Among 17 crystals of three elements, the search looks for a minimum direct gap of 1.76 eV, within 0.20 eV. Each candidate receives its own calculation with LDA in Quantum ESPRESSO 7.5. The geometries rest on a prior relaxation with PBE, a different method from the one used for the values. The following table lists the mean atomic mass of each candidate, which is already known.

```
candidate	structure	mean atomic mass (u)
TiSn3O8	C222	44.3
ScInO3	R3c	41.6
Ba2ZrO4	I4/mmm	61.4
BaSrF4	R-3m	50.2
Al2GaP3	Imm2	36.1
Zn4HgS5	I-4m2	62.2
GaAl3N4	P3m1	25.8
ZnSiN2	R-3m	30.4
Si2CO6	C222	18.2
Y2AlN3	P-3m1	41.1
YCuS2	I-42d	54.1
Cd4HgS5	I-4m2	81.1
GaCuO2	P6_3/mmc	41.3
MgSnO2	P4/nmm	43.8
HfSiC2	P3m1	57.6
CaHCl	P6_3/mmc	25.5
LiNbO3	R3c	29.6
```

Among crystals of three elements, a higher mean atomic mass mostly goes with a smaller minimum direct gap, according to earlier results. The search uses this to choose candidates.

The first result, for MgSnO2, is 2.18 eV. The result exceeds the target. The search moves to a higher mean atomic mass and takes BaSrF4 (50.2 u), which gives 6.24 eV. With BaSrF4, the result drifts away from the target, so the rule based on the mean atomic mass does not hold here. Since the value lies above the target, the search picks Cd4HgS5, whose mean atomic mass of 81.1 u is higher. It gives 0.37 eV. The result falls short of the target. The search moves to a lower mean atomic mass and takes Zn4HgS5 (62.2 u), which gives 0.93 eV. Too low. A candidate with a lower mean atomic mass follows, namely HfSiC2 at 57.6 u, and yields 0.87 eV. Contrary to the rule of thumb, the value for HfSiC2 lies further from the target, so other factors besides the mean atomic mass play a part. Since the value lies below the target, the search picks YCuS2, whose mean atomic mass of 54.1 u is lower. It gives 1.56 eV. This matches the target of 1.76 eV, and the search ends after six runs.